**The pressure at which ZnGeN2 (P-6m2) reaches a given volume per atom**

For ZnGeN2 (P-6m2), which pressure gives a volume per atom of 12.4 Å³, within 0.1 Å³? Each run is a PBE+D3(BJ) calculation in VASP 6.6.1. Only the following settings are available: 0, 1.5, 3 and 6 GPa.

Start at 0 GPa. Result: 12.9 Å³. Because pressure lowers the volume per atom and the current value is too high, the next setting to try is 1.5 GPa. This yields 12.7 Å³. A straight line through the last two runs reaches the target at about 3.7 GPa. The nearest available setting is 3 GPa. It gives 12.4 Å³. The tolerance is met. The search stops here.